The question is at which strain along [001] under uniaxial stress the transverse strain of Sr2TiNbO6 (P4/mmm) reaches -0.377 %, within 0.040 %. We answer it with PBE calculations in VASP 6.6.1. Only -2, -1, +1 and +2 % are possible settings for a run here.

The first calculation is at -2 %, and it gives 0.432 %.
The current value is too high, and a crystal that is stretched in one direction usually shrinks across it. So the next run uses +1 %. The result is -0.205 %.
A straight line through the last two runs reaches the target at about +1.8 %. The nearest available setting is +2 %, and it gives -0.402 %.
The result matches -0.377 % within the tolerance, which ends the search after three runs.